Search over strain along [100] under uniaxial stress for a given minimum direct gap of Y3Sc2InN6 (P2/m)

The aim is to find the strain along [100] under uniaxial stress at which the minimum direct gap of Y3Sc2InN6 (P2/m) reaches 1.45 eV, within 0.01 eV. This is determined from HSEsol calculations in VASP. The crystal structures were relaxed with PBEsol before these calculations. No runs can be made at settings other than -1.5, -0.75, 0, +0.75 and +1.5 %.

Starting at 0 %, the result is 1.49 eV. This is above the target, and one run does not show which direction lowers it, so a second run is made at -0.75 %. It gives 1.46 eV. With this result the target of 1.45 eV is met within the tolerance, after two runs in total.